Searching among crystals of space group P3m1 that contain sulfur for a chosen density

The task is to find, among 11 crystals of space group P3m1 that contain sulfur, one with a density of 4.750 g/cm³, give or take 0.100 g/cm³. Candidates are calculated one by one with PET-OMat-S+D3(BJ) in UPET. What we do know beforehand is the mean atomic mass of every candidate, as follows.

```
candidate    mean atomic mass (u)
ZnSnS3                       56.1
In8Te2Se3S3                  94.2
CdHgS2                       94.3
ZrPtS4                       69.1
Zn3Hg3Te5S                  122.3
Zn2CdSeS2                    64.4
Ga4TeSeS2                    68.7
MgZn2Cd3S6                   57.1
Ga3InS4                      56.5
W3MoSe4S4                    91.0
Zn3CdSe2S2                   66.3
```

Previous results for crystals of space group P3m1 that contain sulfur suggest a useful rule: where the mean atomic mass is higher, the density is mostly higher too. The search makes use of this.

1. The search opens with MgZn2Cd3S6, and the result is 4.171 g/cm³.
2. That is too low, so the next candidate should have a higher mean atomic mass: Zn3CdSe2S2, with 66.3 u. It gives 4.918 g/cm³.
3. From the last two results, the linear estimate is a mean atomic mass of about 64.2 u. Zn2CdSeS2 comes nearest among those not yet tried, with 64.4 u, and gives 4.784 g/cm³.

With that result, the search has found its crystal, after three runs.